For 13 crystals that contain titanium, the formation energy is not yet known. The crystal that reaches 0.42 eV/atom, within 0.10 eV/atom, is located by calculating the candidates successively with PBEsol in Quantum ESPRESSO. For each of the candidates, the volume per atom is already known from previous calculations and is shown below.

| candidate | volume per atom (Å³) |
|---|---|
| Sr3Ti2SnO9 (Cmmm) | 12.3 |
| Ti3SnPb2O9 (P4/mmm) | 12.0 |
| MgTi (CsCl type) | 18.4 |
| TiV3Mo8 (P-4m2) | 15.9 |
| HfTiSi4 (F222) | 14.9 |
| SrMgTi2O6 (I4mm) | 12.4 |
| Ba3Ti2SnO9 (P4/mmm) | 13.1 |
| TiNbVMoSi4 (Pmm2) | 14.4 |
| TiTaSi4 (Amm2) | 14.2 |
| Ti2SiGe3 (P3m1) | 19.0 |
| TiAl2WSn2 (Cc) | 19.5 |
| TiCrN2 (P2/m) | 8.9 |
| ZrTiSi2 (Pmmn) | 16.2 |

Earlier results for crystals that contain titanium show that those with a larger volume per atom mostly have a higher formation energy. This guides the choice of candidates.

The first candidate is HfTiSi4, for which the formation energy comes out as -0.61 eV/atom.

This is too low, so a crystal with a larger volume per atom is taken next: MgTi, whose volume per atom is 18.4 Å³. It gives 0.29 eV/atom.

A straight line through the preceding two results points to a volume per atom of about 18.9 Å³. The candidate nearest this value is Ti2SiGe3 (19.0 Å³), for which 0.38 eV/atom is obtained.

This crystal therefore meets the requirement, and the search ends.